The mean nearest-neighbour distance of SiGe (Imm2) should come to 2.354 Å, give or take 0.002 Å. We vary the biaxial strain in the (100) plane and compute the mean nearest-neighbour distance with Tersoff in LAMMPS. The available settings are -2.25, -1.5, -0.75 and 0 %. No other settings can be run.

The first run, at 0 %, gives 2.377 Å. The current value is too high, and stretching a crystal usually moves its atoms apart. We therefore try −1.5 % and get 2.355 Å. The result meets the tolerance. We stop here.